Which share of Ge replaced by Sn brings the lattice parameter a of Ge (diamond) to 6.147 Å, within 0.040 Å? Calculations with PBEsol, done in VASP, settle this. Runs are possible only at 0, 37.5, 50, 75 and 100 %.

The first run, at 37.5 %, gives 6.027 Å. This is too low. The direction is not yet known, so a second run is made at 75 %. It gives 6.342 Å. From the last two runs, a straight line puts the target at about 52 %. At 50 %, the closest setting, the run gives 6.131 Å. This matches 6.147 Å within the tolerance. The search stops after three runs.